# Searching among crystals that contain tantalum for a given density

The search looks among 10 crystals that contain tantalum for one with a density of 11.9 g/cm³, to within 0.2 g/cm³. Candidates are calculated one after the other with r2SCAN in VASP 6.6.1.

The candidates and their known mean atomic mass are as follows:

```
candidate          mean atomic mass (u)
TiTa2Nb3N6 (P3m1)                    64
NaTaO3 (R3c)                         50
ScTaZnPt (P4mm)                     122
Ta3Re7 (P3m1)                       185
ScTaN2 (P6_3/mmc)                    63
TaFeO4 (Cmcm)                        50
Ta2VC3 (Immm)                        75
TaAsO5 (C2/c)                        48
TiTaMo2Si4 (Pmm2)                    67
LuYTa2O8 (P2)                        63
```

For crystals that contain tantalum, earlier results suggest that the density is mostly higher where the mean atomic mass is higher. The choice of candidates follows this trend. First, Ta3Re7 is calculated. Its density is 19.4 g/cm³. That is too high, so a crystal with a lower mean atomic mass comes next: ScTaZnPt, whose mean atomic mass is 122 u. It gives 11.8 g/cm³. Since the value is within the tolerance, this crystal is the answer, and no further crystals need to be checked.